Tuning the volume per atom of YN (rock salt) by varying the strain along [110] under uniaxial stress

Runs with PET-OMat-S+D3(BJ) in UPET 0.3.1 were used to locate the strain along [110] under uniaxial stress at which the volume per atom of YN (rock salt) equals 14.47 Å³ to within 0.01 Å³. We can run the calculations at -1.6, -0.8, 0, +0.8 and +1.6 % and at no other setting.

I started at 0 %, which gives 14.39 Å³. So far the value is too low. The next setting follows from the fact that stretching a crystal usually gives it more volume, which points to +1.6 %. Its result is 14.53 Å³. A straight line through the last two runs reaches the target at about +0.91 %. The nearest available setting is +0.8 %, which gives 14.46 Å³. That is within the tolerance, so the search stops here.